## Finding the biaxial strain in its plane that gives SnBiSbTe4 (single layer) the wanted electron affinity

Calculations with GPAW at the PBE level are employed to determine the biaxial strain in its plane at which the electron affinity of SnBiSbTe4 (single layer) equals 4.2 eV within 0.1 eV. Only the settings -1.5, 0, +1.5 and +3 % are accessible to the calculations, which restricts the comparison to these points.

The first run, at 0 %, gives 4.4 eV. The result exceeds the target, but one run alone does not reveal which way to move, so a further calculation at −1.5 % follows and gives 4.2 eV. This lies within the tolerance, and the search ended there.